**Search over share of Si replaced by C for the longitudinal speed of sound of Si (P6_3/mmc)**

The question is which share of Si replaced by C brings the longitudinal speed of sound of Si (P6_3/mmc) to 9.2 km/s, within 0.2 km/s. It is answered with PET-OMat-S in UPET 0.3.1. The data set covers 0, 25, 50, 75 and 100 % and no other settings.

The first run, at 100 %, gives 17.9 km/s. The first run used a setting at one end of the range. Its result was too high. Only settings on one side are left. The next run uses 50 % and gives 12.0 km/s. Drawing a straight line through the last two results puts the target near 26 %. The closest setting we can use is 25 %. The result is 9.3 km/s. This is close enough to 9.2 km/s. The search is complete.